Finding the pressure that gives InI (Cmcm) a target Young's modulus

Search for InI (Cmcm): at what pressure is the Young's modulus equal to 34.1 GPa, within 0.8 GPa? Each run is a PBEsol calculation in VASP 6.6.1. Runs are available only at 0, 1, 2, 3 and 4 GPa.

Run 1 at 2 GPa gives 38.0 GPa. The result is too high. One point does not give a direction. So the next run is at 0 GPa, giving 28.3 GPa. A straight line through the two latest runs meets the target at about 1.2 GPa. At 1 GPa, the nearest setting, the run gives 33.6 GPa. This meets the target of 34.1 GPa. No further runs.